We wish to know the biaxial strain in the (110) plane at which the minimum direct gap of SnO2 (rutile) comes to 0.383 eV, give or take 0.030 eV. Calculations with PBEsol+D3, carried out in GPAW 26.7.0, will settle the question. It should be borne in mind that the computations are limited to 0, +1.2, +2.4 and +3.6 %.

The first run, at 0 %, gives 1.096 eV. The opening run, at an extreme setting, gave too high a value. That leaves settings on a single side. Next is +1.2 %, with a result of 0.861 eV. The straight line through the last pair of points crosses the target at about +3.6 %, so the next run is at +3.6 %, the nearest setting. It yields 0.401 eV. This is within the tolerance, so the search stops here.

All of the calculations discussed so far are summarised below, in the order in which they were made.

| strain (%) | minimum direct gap (eV) |
|---|---|
| 0 | 1.096 |
| 1.2 | 0.861 |
| 3.6 | 0.401 |